To find the share of Sr replaced by Li that brings the density of Sr (fcc) to 1.47 g/cm³ within 0.10 g/cm³, runs with PBEsol in VASP 6.6.1 are made at several settings. Runs could be performed at 0, 25, 50, 75 and 100 % and at no other settings.

The search begins at 25 %, which gives 2.48 g/cm³. Too high as it stands, the result leaves the direction open, so the next run is placed at 75 %. It gives 1.47 g/cm³. That result is within the tolerance, and no further runs were needed.